Identification of a crystal with the required transverse speed of sound among crystals of space group Pm-3m that contain chlorine

Sought is the crystal among 17 crystals of space group Pm-3m that contain chlorine with a transverse speed of sound of 2.82 km/s, within 0.04 km/s. The transverse speed of sound is calculated one candidate at a time with PET-OMAD-S in UPET. The following table gives the mean atomic mass of each candidate, known in advance.

```
candidate	mean atomic mass (u)
Cs3KCl4	72.45
Na4BrCl3	34.78
K4BrCl3	42.83
K4ClF3	31.10
Na4Br3Cl	45.89
Rb3AgCl4	63.26
K4HCl3	32.97
KAg3Cl4	63.06
CsK3Cl4	49.00
Na4HCl3	24.91
RbK3Cl4	43.07
Rb4ICl3	71.89
Cs4ClF3	78.01
RbAg3Cl4	68.86
BaSr3Cl8	56.98
Rb4ClF3	54.29
NaAg3Cl4	61.05
```

The choice is guided by a trend seen in earlier results for crystals of space group Pm-3m that contain chlorine: as the mean atomic mass rises, the transverse speed of sound mostly falls.

Rb3AgCl4 is calculated first, giving 1.67 km/s. Since the value is too low, Na4HCl3 is calculated next for its lower mean atomic mass of 24.91 u. The result is 2.83 km/s. With two runs made in total, this crystal is identified as the one sought.